### Searching crystals of three elements for a target effective hole mass

Target: an effective hole mass of 2.436 mₑ, within 0.100 mₑ, among 10 crystals of three elements. Candidates are computed one by one using PBEsol in SIESTA. All crystal structures had been relaxed with r2SCAN before these calculations.

From earlier calculations, the candidates have the following minimum direct gaps:

```
candidate	structure	minimum direct gap (eV)
HfTiO4	P2_12_12	2.67
MgZn4O5	Imm2	1.16
Si3SnO8	Cmmm	3.25
B5Sb3As2	Imm2	0.83
In2CdF4	I4/mmm	2.56
LiTaO3	Pnma	2.57
Ta8Ag2O21	C2/m	2.30
ScGaO3	R3m	2.01
KTaO3	Pnma	1.72
ScGa3C3	P6_3/mmc	1.50
```

Among crystals of three elements, a larger minimum direct gap has mostly gone with a larger effective hole mass in earlier results. The choice follows this.

1. The search begins with B5Sb3As2, at 0.227 mₑ.
2. Since the value is too low, we pick In2CdF4 with its larger minimum direct gap (2.56 eV) and obtain 2.485 mₑ.

That is within tolerance. This crystal is the one looked for, and the search ends.